**Searching crystals that contain cadmium for a chosen Young's modulus**

We have 12 crystals that contain cadmium and want one with a Young's modulus of 77 GPa, give or take 3 GPa. Each candidate gets its own MACE-MPA-0 calculation in MACE 0.3.16. From earlier calculations, the mean nearest-neighbour distance of each candidate is known. The values are as follows.

\begin{tabular}{lrr}
\hline
candidate & structure & mean nearest-neighbour distance (Å) \\
\hline
Zn6CdO7 & Imm2 & 2.0191 \\
CdZnS2 & I-42d & 2.4159 \\
Ga3InCd2O8 & R-3m & 2.0690 \\
ZnGaIn3CdO8 & R3m & 2.0893 \\
CaAl8CdCo2 & Cmmm & 2.5265 \\
MnCdS2 & R-3m & 2.6578 \\
Cd4Te2SeS & R3m & 2.7143 \\
MgZnCd2O4 & Cmc2\_1 & 2.0522 \\
CaCdPtSn & Amm2 & 2.8337 \\
SrCd2P2 & P-3m1 & 2.7600 \\
Mg3Cd4O7 & R3m & 2.0941 \\
Mg2Zn3CdTe2Se4 & Cm & 2.5762 \\
\hline
\end{tabular}

The search draws on a trend in earlier results for crystals that contain cadmium. Those with a larger mean nearest-neighbour distance mostly show a lower Young's modulus. CaCdPtSn goes first, with a Young's modulus of 66 GPa. That is too low, so we pick a crystal with a smaller mean nearest-neighbour distance: Cd4Te2SeS, with 2.7143 Å. It gives 35 GPa. Against expectation, Cd4Te2SeS takes the result further from the target. The mean nearest-neighbour distance clearly does not settle everything, and the search goes on. Since the value lies below the target, we choose CdZnS2 for its smaller mean nearest-neighbour distance, 2.4159 Å. Its result is 62 GPa. Since the value lies below the target, we choose Mg3Cd4O7 for its smaller mean nearest-neighbour distance, 2.0941 Å. Its result is 67 GPa. Too low. We turn to MgZnCd2O4, whose mean nearest-neighbour distance is smaller at 2.0522 Å, and obtain 77 GPa. The result meets the target of 77 GPa, so this crystal is the answer.